This part records a search among 8 crystals of space group Im-3 for a volume per atom of 27.89 Å³, within 0.20 Å³. Each candidate was calculated on its own with PBE in the unnamed plane-wave code.

Each candidate is listed below with its mean atomic mass, known in advance.

```
candidate  mean atomic mass (u)
EuOs4Sb12                   140
YOs4Sb12                    136
NiSb3                       106
LaOs4Bi12                   200
FeSb3                       105
LaOs4Sb12                   139
LaOs4As12                   106
LaOs4P12                     75
```

For crystals of space group Im-3, the earlier data suggest a pattern: the mean atomic mass and the volume per atom mostly rise together. So when I needed a larger volume per atom, I looked at candidates with a higher mean atomic mass.

1. I calculated LaOs4As12 first. The result was 18.94 Å³.
2. The result was below the target, so the next run was LaOs4Bi12, with its higher mean atomic mass of 200 u. It gave 27.95 Å³.

The value is close enough to 27.89 Å³, so this crystal is the one I wanted, found after two runs.